Finding the biaxial strain in the (001) plane that gives Ca3PbF8 (Cmmm) the wanted band gap

At which biaxial strain in the (001) plane does the band gap of Ca3PbF8 (Cmmm) reach 5.208 eV, within 0.020 eV? I answer this question with PBE calculations in VASP. The settings at which I am able to carry out runs are -3, -1.5, 0, +1.5 and +3 %.

The first run, at 0 %, gives 5.128 eV.

That is too low, and a single run does not tell me which way to go, so I make a second run at +1.5 %. It gives 5.038 eV.

A linear estimate based on the last two runs gives about −1.3 %. Since −1.5 % is the nearest setting available, I run it and find 5.199 eV.

That meets the tolerance, and the search is complete.